**Pressure needed for a target lattice parameter b in KNaTa2O6 (Amm2)**

Goal: find the pressure at which KNaTa2O6 (Amm2) has a lattice parameter b of 5.5597 Å, within 0.0040 Å. We use PBEsol calculations in VASP. Values are available at 0, 2.5, 5, 7.5 and 10 GPa. Other settings have no entries.

We start at 7.5 GPa. This gives 5.5512 Å. So far the result is too low. We know that pressure usually shortens the lattice parameters. This points to 2.5 GPa, which gives 5.5921 Å. The results at 2.5 GPa and 7.5 GPa bracket the target. We run at 5 GPa, which lies between them, and get 5.5712 Å. No setting meets the target. 5 GPa and 7.5 GPa are neighbours, and the target of 5.5597 Å lies between their results. Neither result is within the tolerance. The closest is 7.5 GPa, with 5.5512 Å. A straight line between the two results reaches 5.5597 Å at about 6.4 GPa.